This section looks for the thickness of a film with (11-20) faces at which the density of states near the Fermi level of NbMoN2 (P-6m2) is 0.431 states/eV per atom, within 0.005 states/eV per atom. All runs use PBE in GPAW. Calculations can be carried out only at the following settings: 4.4, 5.9, 7.4 and 8.9 Å.

The search starts at 7.4 Å, which gives 0.443 states/eV per atom. Too high so far. With only one run the direction is unknown, so 4.4 Å is tried next and gives 0.707 states/eV per atom.

A run on the other side, at 8.9 Å, follows because the last step led away from the target. It gives 0.430 states/eV per atom. The search is complete, since this value is within the tolerance.